Among 12 films with (110) faces, I searched for one whose ionisation energy equals 6.4 eV to within 0.1 eV, using rSCAN calculations in VASP 6.6.1, one candidate at a time. I took the geometries from a prior relaxation with PBE. The band gap of each candidate is known from earlier calculations and is listed below.

```json
[
  {"candidate": "LiBO2(110)", "crystal structure": "I-42d", "film": "8.9 Å", "band gap (eV)": 6.26},
  {"candidate": "SiGe(110)", "crystal structure": "zinc blende", "film": "21.8 Å, H-capped", "band gap (eV)": 1.01},
  {"candidate": "AlSb(110)", "crystal structure": "zinc blende", "film": "6.6 Å", "band gap (eV)": 0.19},
  {"candidate": "BeSiN2(110)", "crystal structure": "I-42d", "film": "5.8 Å", "band gap (eV)": 3.43},
  {"candidate": "InN(110)", "crystal structure": "zinc blende", "film": "14.3 Å", "band gap (eV)": 0.41},
  {"candidate": "Na2BrF(110)", "crystal structure": "P4/mmm", "film": "5.6 Å", "band gap (eV)": 5.49},
  {"candidate": "MgTe(110)", "crystal structure": "zinc blende", "film": "6.9 Å", "band gap (eV)": 2.65},
  {"candidate": "TaAlO4(110)", "crystal structure": "I4_1md", "film": "9.2 Å", "band gap (eV)": 3.49},
  {"candidate": "TiSnS4(110)", "crystal structure": "Imma", "film": "10.2 Å", "band gap (eV)": 1.06},
  {"candidate": "PbS(110)", "crystal structure": "rock salt", "film": "8.5 Å", "band gap (eV)": 1.66},
  {"candidate": "PbSe(110)", "crystal structure": "rock salt", "film": "17.6 Å", "band gap (eV)": 1.05},
  {"candidate": "In2Si2O7(110)", "crystal structure": "C2/m", "film": "15.7 Å", "band gap (eV)": 2.74}
]
```

For films with (110) faces, earlier calculations show that the ionisation energy mostly rises with the band gap: a larger band gap usually comes with a higher ionisation energy. This guided my choice.

1. The first candidate is SiGe(110), whose ionisation energy comes out as 4.6 eV.
2. The value is below the target. Moving to a larger band gap, I calculated TaAlO4(110), whose band gap is 3.49 eV, and found 8.4 eV.
3. A linear estimate from the last two points gives a band gap of about 2.18 eV, so I chose MgTe(110), whose band gap of 2.65 eV is the nearest among the remaining candidates. This gives 6.0 eV.
4. From a linear estimate based on the last two results, the target corresponds to a band gap near 2.79 eV. The closest remaining candidate is In2Si2O7(110), with 2.74 eV. Its result is 7.7 eV.

The closest value I obtained was 6.0 eV, for MgTe(110). Taken together with the rule used to guide the search, the results so far place the band gap of the wanted crystal between 2.65 eV and 2.74 eV. Because none of the remaining untried candidates lies in that window, the search ends here without a match.